**Searching among crystals of space group R-3m for a given maximum zone-centre phonon frequency without LO shift**

The target is a maximum zone-centre phonon frequency without LO shift of 648 cm⁻¹, within 20 cm⁻¹, among 10 crystals of space group R-3m. Each candidate is calculated separately with vdW-DF-cx in SIESTA. Known values of volume per atom from earlier calculations:

```
candidate  volume per atom (Å³)
HfTaC2                   11.646
Sb2S3                    24.058
NaCrS2                   17.676
Ca2O                     20.901
NaBiS2                   24.165
TaNbC2                   11.094
Ba2CuO2F                 21.511
Sb2Se3                   27.232
GaAgO2                   12.241
Sb2Te3                   32.736
```

Among crystals of space group R-3m, a larger volume per atom mostly goes with lower values of maximum zone-centre phonon frequency without LO shift, according to earlier results. The search uses this. The search starts with Ca2O: 285 cm⁻¹. Too low. Moving to a smaller volume per atom, the next candidate is HfTaC2 (11.646 Å³), which yields 713 cm⁻¹. A linear estimate from the last two results points to a volume per atom of about 13.052 Å³. The nearest remaining candidate is GaAgO2, at 12.241 Å³, which gives 654 cm⁻¹. The search therefore ends here with the crystal sought.